For GeTeO4 (Cmmm), we searched for the pressure at which the volume per atom equals 11.6 Å³ to within 0.1 Å³, using PBEsol as implemented in GPAW 26.7.0. Only the settings 0, 5, 10, 15 and 20 GPa are accessible in these calculations.

We started at 0 GPa, which gives 11.8 Å³. Our value is too high. We know that pressure lowers the volume per atom, so the next setting to try is 10 GPa, and it yields 11.3 Å³.

Fitting a straight line to the last two points gives an estimate of about 4.0 GPa. The next run is at the nearest available setting, 5 GPa, and gives 11.6 Å³. This is within the tolerance, so the search is complete.

The table below lists all runs described above, in the order in which they were carried out.

| pressure (GPa) | volume per atom (Å³) |
|---|---|
| 0 | 11.8 |
| 10 | 11.3 |
| 5 | 11.6 |